Here the task is to find which strain along [010] under uniaxial stress gives SiGeSn2O8 (Cmmm) a minimum direct gap of 1.12 eV, within 0.01 eV, and LDA calculations in SIESTA do the work. All crystal structures had been relaxed with PBEsol before these calculations were run. Now, runs can be done at -0.75, 0, +0.75 and +1.5 %, but not at any other setting.

First we try 0 %. That gives 1.16 eV. We're too high, and we need a second point to see the trend, so we run at +1.5 %. The result is 1.07 eV. Following a straight line through the last two results lands us near +0.67 %. Running at the closest setting, +0.75 %, we get 1.11 eV. That is close enough, and with three runs made the search is finished.